## A target band gap among crystals of space group Amm2

Among 11 crystals of space group Amm2, I looked for one with a band gap of 1.356 eV, give or take 0.060 eV. Each candidate was calculated separately with PBEsol in GPAW 26.7.0. Here is the mean nearest-neighbour distance for each candidate, taken from earlier calculations:

```
candidate     mean nearest-neighbour distance (Å)
Al2GaInSb4                                 2.6720
La2CuPdSi4                                 2.5999
KNaY4Cu2S8                                 2.5449
Ga3AlAs4                                   2.4614
TaWMo2P4                                   2.4483
Ca2TiSnO6                                  1.9972
Mg14SnSb                                   3.1082
WMoO6                                      1.7812
ZrHfCo4SiGe3                               2.3720
KYSn2O6                                    2.1267
Zr2HfTiSi8                                 2.5396
```

The earlier results for crystals of space group Amm2 point to a trend: a larger mean nearest-neighbour distance mostly goes along with a smaller band gap. That's what guides the choice here. First up: ZrHfCo4SiGe3, with a band gap of 0.000 eV. The value falls short, so the search moves to a smaller mean nearest-neighbour distance. WMoO6, with 1.7812 Å, comes out at 1.392 eV. It's within the tolerance, so this is the one. Total: two runs.